Volume per atom across crystals of four elements

Question: which of 9 crystals of four elements has a volume per atom of 13.52 Å³, within 0.60 Å³? We calculate the volume per atom one candidate at a time, using PBEsol in VASP 6.6.1. The mean atomic mass is already known for every candidate. It is listed below.

\begin{tabular}{lrr}
\hline
candidate & structure & mean atomic mass (u) \\
\hline
Ga2InB2As5 & I-4m2 & 65.0 \\
AlGaIn2Sb4 & R3m & 101.7 \\
TiAlCuIr & F-43m & 82.7 \\
SiGeSn4O8 & P3m1 & 50.3 \\
Sr3HfNb2O9 & P-3m1 & 51.4 \\
MgZnMo2O8 & P2 & 34.1 \\
Cu6Ag6Sn3Sb & Pmm2 & 94.1 \\
W2SiGeO8 & Cmm2 & 49.7 \\
Ga3In2Sb3P2 & Imm2 & 86.6 \\
\hline
\end{tabular}

In earlier results for crystals of four elements, candidates whose mean atomic mass is higher mostly have a volume per atom that is larger. We rely on this when choosing.

First up is Ga2InB2As5, with a volume per atom of 19.68 Å³.

Since the value is too high, we look for a lower mean atomic mass. W2SiGeO8 has 49.7 u. It gives 9.82 Å³.

A straight line through the last two points hits the target near a mean atomic mass of 55.4 u. The best remaining match is Sr3HfNb2O9, at 51.4 u. Its result is 13.22 Å³.

The result is close enough to the target. So this crystal is the one we wanted.